### Finding the pressure that gives RbInS2 (I-42d) a chosen mean nearest-neighbour distance

Goal: a mean nearest-neighbour distance of 2.640 Å for RbInS2 (I-42d), within 0.003 Å, by choosing the pressure. Method: PBEsol, run in VASP 6.6.1. Only the settings 0, 1.5, 3 and 4.5 GPa are open to us.

The starting point is 0 GPa. There the value is 2.664 Å. So far the value is too high. We know that pressure usually brings the atoms closer together. The search therefore moves to 3 GPa. The result is 2.617 Å.

By a linear estimate, the target lies at about 1.5 GPa. The nearest setting available is 1.5 GPa, which yields 2.638 Å. The target was 2.640 Å. This result lies within the tolerance, so we stop after three runs.